# Finding the strain along [100] under uniaxial stress that gives SiGe2PbO8 (C2) a chosen volume per atom

At what strain along [100] under uniaxial stress does SiGe2PbO8 (C2) reach a volume per atom of 16.336 Å³, to within 0.008 Å³? Calculations with PBE in GPAW answer this. The runs are restricted to -0.5, 0, +0.5 and +1 %. No other settings can be used.

The first run, at 0 %, gives 16.280 Å³. So far the result is too low, and we know that stretching a crystal usually gives it more volume. That points to +0.5 % as the next setting. It gives 16.336 Å³. This meets the target of 16.336 Å³ within the tolerance, so no further runs are needed.